Calculations with PBEsol in GPAW are used to find, among 13 films that contain zinc, a crystal with an electron affinity of 3.655 eV, within 0.070 eV. The candidates are treated one at a time. The calculations were performed on crystal structures that had first been relaxed with r2SCAN.

The following table lists the band gap of the candidates, taken from earlier calculations.

\begin{tabular}{lrrr}
\hline
candidate & crystal structure & film & band gap (eV) \\
\hline
ZnSe(10-10) & wurtzite & 10.4 Å & 1.70 \\
Zn2BeS3(11-20) & P3m1 & 3.7 Å & 3.62 \\
ZnWO4(010) & P2/c & 11.4 Å & 2.84 \\
ZnBeCdSe3(11-20) & P3m1 & 4.0 Å & 2.69 \\
ZnTe(110) & zinc blende & 17.5 Å & 1.53 \\
ZnHgS2(10-10) & P6\_3mc & 6.8 Å & 0.98 \\
ZnHg2Te3(010) & Imm2 & 6.9 Å & 1.01 \\
ZnHgTeSe(11-20) & P3m1 & 10.8 Å & 0.84 \\
MgZnO2(11-20) & P3m1 & 9.8 Å & 2.02 \\
ZnSnSb2(110) & I-42d & 4.4 Å & 0.56 \\
Zn2BeTeS2(010) & Imm2 & 3.9 Å & 2.15 \\
ZnCdO2(11-20) & P3m1 & 5.1 Å & 1.08 \\
Zn2CdS3(100) & Cmc2\_1 & 5.9 Å & 2.62 \\
\hline
\end{tabular}

The choice of candidates draws on earlier results for films that contain zinc, which indicate that a larger band gap mostly goes together with a smaller electron affinity.

The first candidate is ZnBeCdSe3(11-20), with an electron affinity of 3.321 eV. Since the result falls short of the target, the next candidate is chosen with a smaller band gap. This is Zn2BeTeS2(010), with a band gap of 2.15 eV, and its calculation yields 2.567 eV. The result for Zn2BeTeS2(010) moved away from the target, contrary to the rule of thumb, which shows that the band gap is not the only factor. To raise the result, a candidate with a smaller band gap is selected, namely ZnSnSb2(110) (0.56 eV). It yields 4.170 eV. Drawing a straight line through the two most recent results, the target corresponds to a band gap of roughly 1.07 eV. Among the candidates left, ZnCdO2(11-20), with 1.08 eV, lies closest, and its calculation gives 4.722 eV. Against the expected tendency, ZnCdO2(11-20) takes the value further from the target. Evidently, the band gap does not determine the outcome on its own. To lower the result, a candidate with a larger band gap is selected, namely MgZnO2(11-20) (2.02 eV). It yields 3.707 eV. This crystal is therefore the one that was sought, and the search ends after five runs.